Among 11 crystals that contain aluminium, we seek one with a minimum direct gap of 1.428 eV within 0.100 eV. The minimum direct gap is calculated for one candidate at a time with G0W0@LDA in ABINIT 10.8.3. Prior to these calculations, all structures had been relaxed using PBEsol. For every candidate, the mean atomic mass is available beforehand and is summarized in the table.

| candidate | mean atomic mass (u) |
|---|---|
| TaAlO4 (Cmmm) | 45.3 |
| Al2AsP (P-4m2) | 40.0 |
| GaAlN2 (P3m1) | 31.2 |
| Al3SbAs2 (P3m1) | 58.8 |
| AlP (zinc blende) | 29.0 |
| AlAs (wurtzite) | 51.0 |
| AlP (wurtzite) | 29.0 |
| Al2InSb2As (Cm) | 81.2 |
| AlN (wurtzite) | 20.5 |
| SrAlGeH (P3m1) | 47.1 |
| YAlGaN3 (P3m1) | 37.9 |

As earlier results for crystals that contain aluminium show, candidates whose mean atomic mass is higher usually have a minimum direct gap that is smaller. The search is steered by this trend. The first candidate is Al2InSb2As, with a calculated minimum direct gap of 0.981 eV. This result is too low, so a crystal with a lower mean atomic mass is chosen next: Al3SbAs2, with a mean atomic mass of 58.8 u. It gives 1.174 eV. The value lies below the target. The next candidate, AlAs, has a lower mean atomic mass of 51.0 u and gives 2.235 eV. The search ends without a crystal meeting the target of 1.428 eV. Given the computed values and the selection rule, a suitable crystal should have a mean atomic mass in the range 51.0 u to 58.8 u, yet no untried candidate lies in that range. The nearest value, 1.174 eV, was obtained for Al3SbAs2.